Which of 10 crystals of space group Cm has a transverse speed of sound of 1.4 km/s, within 0.1 km/s? I calculate the transverse speed of sound with PET-MAD-S 1.6 in UPET, one candidate at a time.

Earlier calculations provide the volume per atom for all candidates, as follows.

<table>
<tr><th>candidate</th><th>volume per atom (Å³)</th></tr>
<tr><td>Si7Pb9</td><td>31.4</td></tr>
<tr><td>Ga6Sb4AsP</td><td>26.2</td></tr>
<tr><td>Be6TeS5</td><td>15.6</td></tr>
<tr><td>Mg4TeS3</td><td>25.2</td></tr>
<tr><td>Al7Ga2As6P3</td><td>22.1</td></tr>
<tr><td>AlGa2SbN2</td><td>15.3</td></tr>
<tr><td>Ga2In4Sb3As3</td><td>29.6</td></tr>
<tr><td>ZnGaAuSe3</td><td>24.0</td></tr>
<tr><td>AlGa5N6</td><td>11.2</td></tr>
<tr><td>Cd3Hg2Te4S</td><td>33.2</td></tr>
</table>

In earlier results for crystals of space group Cm, the transverse speed of sound mostly went down when the volume per atom went up. This guides the search.

I start with Al7Ga2As6P3, which gives 3.4 km/s.

Too high, so I move to a larger volume per atom and pick Cd3Hg2Te4S (33.2 Å³). The result is 1.4 km/s.

That matches the target of 1.4 km/s within the tolerance, and I stop after two runs.